Finding the biaxial strain in the (11-20) plane at which GaAlN2 (P3m1) reaches a wanted band gap

I want the biaxial strain in the (11-20) plane at which GaAlN2 (P3m1) has a band gap of 2.576 eV, to within 0.008 eV. To find it, I run PBE calculations in the unnamed code. For the calculations, I am limited to -2.4, -1.6, -0.8 and 0 %.

I start at -0.8 %, which gives 2.635 eV. Too high. I need a second run to see which way to move, and at -2.4 % I obtain 2.730 eV. The straight line through the last two runs crosses the target at about +0.19 %. I therefore calculate at 0 %, the nearest setting, which yields 2.579 eV. This is within the tolerance, so the search ends here after three runs.